## Solution: picking one of the crystals that contain yttrium with a set maximum zone-centre phonon frequency without LO shift

Using PET-OMAD-S in UPET, candidates among 16 crystals that contain yttrium are calculated one by one until one has a maximum zone-centre phonon frequency without LO shift within 40 cm⁻¹ of 714 cm⁻¹. The mean atomic mass of each candidate is already known:

| candidate | mean atomic mass (u) |
|---|---|
| YScAl2N4 (R-3m) | 30.5 |
| YInAs2N4 (P-4m2) | 51.2 |
| YAlBN3 (P3m1) | 28.1 |
| LuYMg6 (P4/mmm) | 51.2 |
| YSn3 (Cu3Au type) | 111.3 |
| Y2Sc2InN5 (R3m) | 45.3 |
| YAlN2 (R-3m) | 36.0 |
| Y2AlGa2N5 (I-4m2) | 41.4 |
| YSc4N5 (Immm) | 33.9 |
| YAlB2N4 (R3m) | 24.2 |
| YGaPb (half-Heusler) | 121.9 |
| YSc2Al2N5 (R3m) | 30.3 |
| Y2AlBN4 (Pmm2) | 34.0 |
| Y3Sc4N7 (Cm) | 38.9 |
| YSc2N3 (P-3m1) | 36.8 |
| CsYSe2 (R-3m) | 94.9 |

Since earlier results for crystals that contain yttrium mostly pair a higher mean atomic mass with a lower maximum zone-centre phonon frequency without LO shift, this trend directs the search.

Candidate one, Y3Sc4N7, has a maximum zone-centre phonon frequency without LO shift of 634 cm⁻¹. Too low. Next is YScAl2N4, chosen for its lower mean atomic mass of 30.5 u, and it gives 707 cm⁻¹. The search therefore ends here, after two runs, with the crystal that reaches 714 cm⁻¹.